# Finding the biaxial strain in the (001) plane that gives ScOF (P2_1/c) a chosen minimum direct gap

We want to find the biaxial strain in the (001) plane at which ScOF (P2_1/c) has a minimum direct gap of 4.948 eV, give or take 0.010 eV. To do so, we run calculations with r2SCAN in VASP. The calculations can only be carried out at a fixed set of settings, namely -1, 0, +1 and +2 %.

The first run, at 0 %, gives 5.153 eV.

The value is above the target, but from one run we cannot yet tell which way the setting should change. A second run at +1 % gives 5.059 eV.

A linear estimate from the last two runs puts the target near +2.2 %. The nearest setting we can use is +2 %, and it yields 4.952 eV.

At +2 % the result is 4.952 eV, which meets the target of 4.948 eV. The search took three runs.

For reference, all the runs mentioned so far are collected here in the order they were made.

| strain (%) | minimum direct gap (eV) |
|---|---|
| 0 | 5.153 |
| 1 | 5.059 |
| 2 | 4.952 |